Target: strain normal to the plane of TiW2 (Cmmm) equal to −1.3 % within 0.2 %, varying biaxial strain in the (001) plane. Method PBE, code VASP 6.6.1. The setting can only take the values -1.5, -0.75, +0.75 and +1.5 %.

First run, at −1.5 %: 1.7 %. Current result: too high. A crystal that is stretched in a plane usually gets thinner across it, so the correction points one way, and −0.75 % is the next run. It gives 0.8 %.

Fitting a line through the last two results puts the target near +1.00 %. I ran the nearest setting, +0.75 %: −0.8 %. A straight line through the last two runs hits the target at about +1.22 %. The nearest available setting is +1.5 %, which gives −1.7 %. The target of −1.3 % falls between the results for +0.75 % and +1.5 %, which are adjacent settings, and both miss it by more than the tolerance. Best available: +1.5 %, giving −1.7 %. A straight line between the two reaches the target near +1.17 %.